Search over the pressure for a target mean nearest-neighbour distance of NiCuPdSn (F-43m)

The aim was to find the pressure at which the mean nearest-neighbour distance of NiCuPdSn (F-43m) reached 2.60 Å within 0.01 Å. This was determined from PBEsol calculations in VASP. The grid of settings comprised 0, 2.5, 5 and 7.5 GPa only.

A first calculation was made at 5 GPa and gave 2.62 Å.
The result was too high. It is known that pressure usually brings the atoms closer together. The search therefore moved to 7.5 GPa, and this run gave 2.60 Å.
This was within the tolerance, and the search ended.